The task is to find which of 11 crystals of space group P4/mmm that contain fluorine has an elastic constant C13 of 77.8 GPa, within 1.0 GPa. For this, the elastic constant C13 of one candidate after another is calculated with PBEsol, using the unnamed code. The volume per atom of each candidate is known from earlier calculations and is listed in the following table.

| candidate | volume per atom (Å³) |
|---|---|
| YInF6 | 19.07 |
| SnSF2 | 21.10 |
| BaYSe2F | 26.36 |
| Ag2ClF | 17.38 |
| ZrSF2 | 21.01 |
| HfSF2 | 20.53 |
| Cu2ClF | 13.42 |
| K2MnCoF6 | 13.74 |
| TiSF2 | 17.33 |
| SrMgF4 | 12.95 |
| SrCaF4 | 14.58 |

The choice of candidates can be guided by earlier results for crystals of space group P4/mmm that contain fluorine. In those, the elastic constant C13 was mostly lower when the volume per atom was larger. First, TiSF2 is calculated, and a value of 26.2 GPa is found. The result lies below the target. For this reason Cu2ClF is taken next, as its volume per atom is smaller (13.42 Å³). A value of 77.2 GPa is obtained. With this crystal the target is reached, so no further candidates need to be calculated.